The question here is which number of layers sets the band gap of MoSe2 (R3m) to 0.93 eV, within 0.04 eV, and we answer it with LDA calculations in CP2K 2026.2. Only the settings 1, 2, 3 and 4 layers are open to calculation.

We start at 1 layer and obtain 1.63 eV.

A first result above the target at the outermost setting leaves only one direction open. The search therefore turns to 2 layers and finds 1.12 eV.

This moves toward the target without reaching it, so the next run lies further on, at 3 layers. It gives 0.93 eV.

This lies within the tolerance of the target, so the search ends.